What biaxial strain in the (001) plane gives Al2CoPt (P4/mmm) the Fermi velocity we are after

The question was at which biaxial strain in the (001) plane the Fermi velocity of Al2CoPt (P4/mmm) reaches 7.560 ×10⁵ m/s, to within 0.030 ×10⁵ m/s. I've tried to answer it with r2SCAN calculations in VASP 6.6.1. The crystal structures themselves come from an earlier relaxation with PBE. The calculations can only be run at -1, 0, +1 and +2 %.

At 0 %, the starting point, the result was 7.881 ×10⁵ m/s. That is above the target. To see which way the value moves, a second run was needed, and at +2 % it gave 8.059 ×10⁵ m/s. The value moved away from the target, so I went back the other way to −1 % and got 7.557 ×10⁵ m/s. That falls within the tolerance, so no further runs were needed.